### Pd6Si2Ge (P-6): matching a target strain normal to the plane by adjusting the biaxial strain in the (0001) plane

The question here is at which biaxial strain in the (0001) plane the strain normal to the plane of Pd6Si2Ge (P-6) reaches −5.045 %, within 0.500 %. We answer it with PBE calculations in VASP 6.6.1. Runs can be done at -3, -1.5, +1.5 and +3 %, but not at any setting in between or beyond.

A first calculation at −3 % yields 4.849 %. So far the value is too high. Since a crystal that is stretched in a plane usually gets thinner across it, the next setting to try is +1.5 %, which gives −2.552 %.

A linear estimate from the last two runs points to about +3.0 %. We use +3 %, the nearest setting we can run, and obtain −5.066 %. This lies within the tolerance, and we stop here after three runs.